# Screening of films that contain indium for a target electron affinity

Which of 11 films that contain indium has an electron affinity of 4.018 eV, within 0.040 eV? Candidates are calculated one after another with r2SCAN, run in VASP. Structures were relaxed beforehand with PBEsol, not with the method used here.

Known band gap of the candidates, from previous calculations:

```
candidate,crystal structure,film,band gap (eV)
ScGaInN3(11-20),P3m1,6.3 Å,0.2
Ga2In3AsP4(010),Imm2,8.1 Å,1.2
InI(001),–,"12 Å, In at the surface",1.7
GaInBiAs(11-20),R3m,8.8 Å,0.8
Ga2In2SbAs3(11-20),R3m,8.5 Å,1.3
AlInAsP(11-20),R3m,6.1 Å,0.7
Ga2InSbP2(100),I-4m2,8.2 Å,0.9
InBSbP(11-20),P3m1,7.8 Å,1.0
Ga2In3As2P3(11-20),R3m,8.2 Å,1.5
InBr(010),Cmcm,18.1 Å,1.2
AlInSbAs(11-20),R3m,8.7 Å,1.2
```

The choice was guided by earlier results for films that contain indium: where the band gap is larger, the electron affinity is mostly smaller.

For InBr(010), taken first, the electron affinity is 3.217 eV. Too low. Next comes ScGaInN3(11-20), whose band gap is smaller (0.2 eV). Result: 4.457 eV. A straight line through the last two results puts the target at a band gap of about 0.6 eV. Of those left, AlInAsP(11-20) comes nearest (0.7 eV) and gives 4.798 eV. The rule of thumb fails for AlInAsP(11-20): its result lies further from the target. The band gap therefore does not decide alone. More candidates follow. To bring the result down, InBSbP(11-20) is calculated next, with a larger band gap of 1.0 eV. It gives 3.901 eV. Linear estimate: a band gap of about 1.0 eV. Nearest remaining candidate: Ga2InSbP2(100), at 0.9 eV. Result: 3.978 eV. The search is complete after five runs: Ga2InSbP2(100) gives 3.978 eV.